The question addressed here is what pressure gives MgGeO3 (R-3) a density of 5.00 g/cm³, allowing a deviation of 0.01 g/cm³. It is answered by calculations with PBEsol in VASP 6.6.1. Results can be obtained at 0, 1.5, 3 and 6 GPa, but not at intermediate or further settings.

The search begins at 0 GPa, where the result is 4.92 g/cm³. The result up to this point is too low. Given that pressure raises the density, the setting 1.5 GPa is taken next, and it gives 4.96 g/cm³.

A straight line through the last two runs reaches the target at about 3.0 GPa. The nearest available setting, 3 GPa, gives 5.00 g/cm³. The tolerance is satisfied with this run, which concludes the search after three runs.